Sc2Al2InN5 (Immm): matching a target volume per atom by varying the pressure

The task was to set the pressure so that Sc2Al2InN5 (Immm) had a volume per atom of 10.33 Å³, within 0.01 Å³. Calculations with PBEsol in VASP answered it. Runs were possible only at 0, 1.5, 3, 4.5 and 6 GPa.

First we tried 0 GPa. That gave 10.47 Å³. Pressure lowers the volume per atom. The value so far was too high, so this fixed the side to search. We ran 3 GPa and obtained 10.33 Å³. That fell within the tolerance. No further run was needed.